**Films that contain indium: selection by surface energy**

The search covers 12 films that contain indium and seeks a surface energy of 1.43 J/m², within 0.05 J/m². Each step is one PET-OMat-S calculation in UPET 0.3.1. Earlier calculations give the mean nearest-neighbour distance of each candidate:

```
candidate         crystal structure    film  mean nearest-neighbour distance (Å)
Al2In3As2P3(010)                 Cm   8.2 Å                                2.444
ScInN2(110)                  P4/mmm   6.9 Å                                2.249
Ga2In3(100)                  I4/mmm   5.1 Å                                3.055
GaInAsP(010)                     Pm  10.2 Å                                2.449
In3SbAs2(11-20)                P3m1   4.4 Å                                2.667
Y2Sc2InN5(100)                 C2/m   4.8 Å                                2.111
ZnInAgTe3(010)                   Cm   6.7 Å                                2.690
In2O3(100)                     Pbcn  15.9 Å                                2.145
Ga4InP5(11-20)                  R3m   3.9 Å                                2.337
AlGaInN3(11-20)                P3m1   8.2 Å                                1.923
GaInAs2(100)                 Pmn2_1   4.2 Å                                2.490
In2AsN(11-20)                  P3m1   7.7 Å                                2.262
```

Guide: among films that contain indium, earlier results link a larger mean nearest-neighbour distance with a lower surface energy in most cases. For GaInAs2(100), the first candidate, the surface energy is 0.39 J/m². The result is below the target. A smaller mean nearest-neighbour distance is needed, so AlGaInN3(11-20) (1.923 Å) comes next and gives 1.43 J/m². With this result the target 1.43 J/m² is met, and this crystal is the answer.